The aim here is to find the biaxial strain in the (100) plane at which TaSbO5 (Pm) attains a density of 6.845 g/cm³, to within 0.010 g/cm³. The answer comes from calculations with LDA, run in VASP. Within this study, a crystal can be computed at -1.6, -0.8, 0, +0.8 and +1.6 % only.

A first calculation at 0 % yields 6.708 g/cm³. It is well established that stretching a crystal usually lowers its density. As the current result was too low, the setting -1.6 % was the sensible next choice, and it returned 6.843 g/cm³. This meets the target within the tolerance, and two runs were needed in all.